At which pressure does the band gap of MgZn2O3 (P-3m1) reach 1.96 eV, within 0.02 eV? Calculations with PBE in CP2K answer this. The available settings are limited to 0, 3, 6, 9 and 12 GPa.

The first run, at 0 GPa, gives 1.61 eV. The first run used an end setting. Its result is too low. So the remaining candidates all lie on one side. The run at 3 GPa comes next. It yields 1.71 eV. The direction was right, but the step was too small. The next run is at 6 GPa and gives 1.80 eV. Joined by a straight line, the last two runs reach the target at about 11.3 GPa. So the next run is at 12 GPa, the nearest setting available. It gives 1.97 eV. The result is close enough to the target. No further runs are needed.